Locating a chosen formation energy among crystals of four elements

The search concerns 8 crystals of four elements, and the goal is a formation energy of −2.9185 eV/atom, within 0.1000 eV/atom. With r2SCAN in VASP 6.6.1, the candidates are calculated one at a time. The table that follows lists the mean nearest-neighbour distance of each candidate, taken from earlier calculations.

```
candidate           mean nearest-neighbour distance (Å)
Ta3Nb3CN5 (Pm)                                    2.085
NaHf2BiO6 (Fm-3m)                                 2.205
TiSn3Te4S4 (C2/m)                                 2.646
Mg3ZnSi2O8 (R-3m)                                 1.779
BaNbNO2 (P4mm)                                    2.105
CdAg2SiTe4 (Ama2)                                 2.650
BaTiAl2O6 (R32)                                   1.924
SnPb3Te2Se2 (Pmmm)                                3.152
```

Previous results for crystals of four elements indicate that a larger mean nearest-neighbour distance mostly comes with a higher formation energy. Candidates are chosen with this in mind. The search starts with SnPb3Te2Se2. Its formation energy is −0.4868 eV/atom. The result lies above the target. The next candidate therefore has a smaller mean nearest-neighbour distance, namely NaHf2BiO6 at 2.205 Å, and gives −2.7795 eV/atom. The linear estimate from the last two results is a mean nearest-neighbour distance of about 2.148 Å. Closest to this among those left is BaNbNO2 at 2.105 Å, giving −2.5767 eV/atom. The step to BaNbNO2 did not bring the value closer to the target, despite the rule of thumb. Evidently the mean nearest-neighbour distance is not the only factor, and the search proceeds. Being too high, the value points to a smaller mean nearest-neighbour distance. Accordingly, BaTiAl2O6 (1.924 Å) is calculated next, giving −2.9907 eV/atom. The search ends here. For BaTiAl2O6 the value is −2.9907 eV/atom, close enough to −2.9185 eV/atom, and four runs were made in all.